The target is a band gap of 2.758 eV for HfSnO4 (P-4m2), within 0.010 eV. The setting to vary is the pressure. Each run uses r2SCAN in VASP. The available settings are 0, 3, 6, 9 and 12 GPa. No others can be used.

At 0 GPa, the first run yields 2.575 eV. An extreme setting was tried first. The value there is too low. Only one direction is left open. Setting 3 GPa is run next. It yields 2.644 eV. The linear estimate from the last two runs is about 8.0 GPa. We run the nearest setting, 9 GPa. The result is 2.763 eV. This is within the tolerance. The search ends.